**Effect of pressure on the mean nearest-neighbour distance of PtMo3 (Pm-3n), with a target value in view**

Question: what pressure gives PtMo3 (Pm-3n) a mean nearest-neighbour distance of 2.5551 Å, within 0.0030 Å? The runs below use r2SCAN as implemented in VASP 6.6.1. Runs are available at 0, 5, 10 and 20 GPa and at no other settings.

I start at 0 GPa and obtain 2.5687 Å. The value so far is too high. Since pressure usually brings the atoms closer together, I moved to 5 GPa, which gives 2.5541 Å.

The value is close enough to 2.5551 Å, so I end the search after two runs. An interpolation between the runs places exactly 2.5551 Å near 4.66 GPa.